We seek the biaxial strain in its plane at which TaWMoS6 (single layer) has a maximum zone-centre phonon frequency without LO shift of 431 cm⁻¹, to within 1 cm⁻¹, and we use r2SCAN in the unnamed plane-wave code to find it. Our calculations admit no settings other than -1.2, 0, +1.2 and +2.4 %.

The first run, at +2.4 %, gives 403 cm⁻¹. With the first run at the outermost setting and its value too low, all remaining settings lie on a single side. The calculation therefore continues with +1.2 %, which yields 413 cm⁻¹.

Drawing a straight line through the last two results, we expect the target at about -1.0 %. The nearest setting we can use is -1.2 %, which yields 431 cm⁻¹. Here the result reaches the target of 431 cm⁻¹ within the tolerance, and the search ends.

All runs from the preceding discussion appear in the table below in the order of their execution.

```json
[
  {"strain (%)": 2.4, "max. phonon at Γ, no LO shift (cm⁻¹)": 403},
  {"strain (%)": 1.2, "max. phonon at Γ, no LO shift (cm⁻¹)": 413},
  {"strain (%)": -1.2, "max. phonon at Γ, no LO shift (cm⁻¹)": 431}
]
```